The aim is to find a crystal among 10 crystals of space group Pnnm whose entropy at 298 K is 32.35 J/(K·mol of atoms), accurate to 0.60 J/(K·mol of atoms). Candidates are run one at a time with PET-OMAD-S in UPET. From previous calculations, the mean nearest-neighbour distance of each candidate is as follows.

```
candidate  mean nearest-neighbour distance (Å)
RuSe2                                    2.437
RuP2                                     2.272
RuAs2                                    2.437
OsAs2                                    2.443
CaI2                                     3.085
FeSe2                                    2.327
FeS2                                     2.193
FeP2                                     2.213
FeTe2                                    2.521
OsS2                                     2.315
```

In earlier work on crystals of space group Pnnm, the entropy at 298 K has generally been higher where the mean nearest-neighbour distance is larger, so we pick candidates with that in mind. Starting with RuSe2, the result is 28.50 J/(K·mol of atoms). Since the value is too low, a crystal with a larger mean nearest-neighbour distance comes next. That is FeTe2, at 2.521 Å, and it yields 32.52 J/(K·mol of atoms). This is the crystal we were looking for, so the search ends here.